Dependence of the volume per atom of Si5Pb (C2/m) on biaxial strain in the (010) plane

The biaxial strain in the (010) plane is sought at which Si5Pb (C2/m) has a volume per atom of 23.04 Å³, with a tolerance of 0.04 Å³. Calculations with PBEsol in VASP decide the question. The set of permitted settings is restricted to 0, +1, +2 and +3 %.

At 0 % the calculation yields 22.72 Å³. The setting +2 % is chosen next, since the value so far is too low and stretching a crystal usually gives it more volume. The calculation at +2 % gives 23.33 Å³. The linear estimate based on the last two runs is +1.0 %. At +1 %, the nearest setting available, the result is 23.04 Å³. The tolerance is met, and no further runs are needed. The search took three runs.